Selecting from crystals of space group P31m that contain phosphorus by their lattice parameters a

Which of 11 crystals of space group P31m that contain phosphorus has a lattice parameter a of 7.2115 Å, within 0.0600 Å? To find out, the lattice parameter a is calculated with SevenNet-l3i5 in SevenNet for one candidate at a time. The table below lists the mean atomic mass of each candidate, which is already known.

```
candidate   mean atomic mass (u)
Mg3Si2GeP6                 32.30
In6SbAs3P2                 91.45
Zn3Si2GeP6                 42.57
Al6As5P                    47.29
Al6Sb3As2P                 59.00
Al5GaP6                    32.54
Ga6Sb3As2P                 80.37
B6Sb3AsP2                  47.25
In6Sb3As2P                102.92
B6Sb3As2P                  50.91
Al6AsP5                    32.64
```

In the search that follows, one guide is the trend seen earlier for crystals of space group P31m that contain phosphorus: where the mean atomic mass is higher, the lattice parameter a is mostly larger as well.

For Al5GaP6, the first candidate, the calculation gives 6.7347 Å. Below the target as it is, this result calls for a crystal with a higher mean atomic mass. The choice falls on B6Sb3As2P, with 50.91 u, which gives 6.0485 Å. With B6Sb3As2P, the result departs from the target rather than approaching it. This shows that the mean atomic mass is not all that matters, and the search continues. Since the value falls short of the target, the search moves to In6Sb3As2P, whose mean atomic mass of 102.92 u is higher. Its result is 7.7991 Å. A straight line through the last two results puts the target at a mean atomic mass of about 85.46 u. Of the crystals left, Ga6Sb3As2P comes nearest, at 80.37 u, and gives 7.2389 Å. This crystal is the one sought, and the search ends after four runs.